Out of 11 crystals that contain aluminium, we look for one with a bulk modulus of 79 GPa, within 4 GPa, and compute the bulk modulus one candidate at a time with SevenNet-l3i5 in SevenNet.

Earlier calculations already give the formation energy of each candidate, so we list them here.

```
candidate             formation energy (eV/atom)
AlGa4InN6 (Cm)                             -0.55
YScAlBiO6 (R3)                             -2.69
AlIn2P2N (Imm2)                            -0.24
YAl2GaO6 (R3)                              -2.78
Mn2AlInCd2Cu2 (P4mm)                        0.05
Al2Ga2GeO8 (C2/m)                          -2.26
Al8NiCuW2 (P4/mmm)                         -0.16
AlAuSb4O12 (P2/m)                          -1.28
Ti2TaNbAl12 (Pmmm)                         -0.41
Sc2TiAlO6 (P4/mmm)                         -2.74
TaAlO4 (Cmmm)                              -2.87
```

We lean on a trend from earlier results. In crystals that contain aluminium, the ones with a higher formation energy mostly show a lower bulk modulus, and that tells us where to look.

We begin with Ti2TaNbAl12 and get 124 GPa.

Since we're above the target, we try Mn2AlInCd2Cu2, with its higher formation energy of 0.05 eV/atom. It gives 81 GPa.

This crystal fits 79 GPa, and the search ends here after two runs.